Matching a set maximum zone-centre phonon frequency without LO shift within a group of crystals of space group I-4m2

The search looks among 11 crystals of space group I-4m2 for one with a maximum zone-centre phonon frequency without LO shift of 193 cm⁻¹, within 9 cm⁻¹. Each candidate is calculated in turn with PET-MAD-S 1.6 in UPET 0.3.1. The following table shows the mean nearest-neighbour distance for each candidate, taken from earlier calculations.

\begin{tabular}{lr}
\hline
candidate & mean nearest-neighbour distance (Å) \\
\hline
Hf2Si3Ge5 & 2.4654 \\
Mg5TeS4 & 2.4955 \\
GaGeBiS4 & 2.5693 \\
Nb4CN2 & 2.1775 \\
Al5Sb3As2 & 2.5779 \\
Cd4HgSe5 & 2.6593 \\
In5As4P & 2.6192 \\
Al2InSb2As & 2.6168 \\
Zn5TeSe2S2 & 2.4247 \\
GeSb2Te4 & 3.0004 \\
In4Te2SeS & 2.8645 \\
\hline
\end{tabular}

In crystals of space group I-4m2, the mean nearest-neighbour distance and the maximum zone-centre phonon frequency without LO shift mostly move in opposite directions, as earlier results show. Those with a larger mean nearest-neighbour distance thus tend to have a lower maximum zone-centre phonon frequency without LO shift. This guided the search.

The first calculation, for In5As4P, gives 301 cm⁻¹.

The value is too high. The search moves to a larger mean nearest-neighbour distance. In4Te2SeS, with 2.8645 Å, gives 168 cm⁻¹.

This is too low. A crystal with a smaller mean nearest-neighbour distance is next. This is Cd4HgSe5, with a mean nearest-neighbour distance of 2.6593 Å. It gives 191 cm⁻¹.

This crystal is the one sought. The search needed three runs in total.